The lattice parameter c of Ga2SbP (P-4m2) is to reach 5.8870 Å within 0.0100 Å. The share of Sb replaced by As needed is found by calculations with PBE in the unnamed plane-wave code. Only the settings 0, 33.3, 66.7 and 100 % are available for runs.

At 33.3 % the value is 5.7974 Å. The result is too low, but a single run does not give the direction. At 0 %: 5.8935 Å. The search is complete after two runs, as this result lies within tolerance. Interpolating between runs gives about 2.3 % for exactly 5.8870 Å.